**In2SbAs (P3m1): adjusting share of Sb replaced by P to reach a given lattice parameter c**

We looked for the share of Sb replaced by P that brings the lattice parameter c of In2SbAs (P3m1) to 7.3254 Å (tolerance 0.0200 Å), calculating with PBEsol in the unnamed plane-wave code. We can carry out calculations at 0, 33.3, 66.7 and 100 %, and at no other settings.

Starting at 33.3 %, we obtain 7.1812 Å. This falls short of the target. To find the direction, a second run at 66.7 % was needed, and it gives 7.0537 Å. The result moved away from the target, so the next run is at 0 %, in the opposite direction, giving 7.3233 Å. That meets the tolerance, and the search finishes after three runs.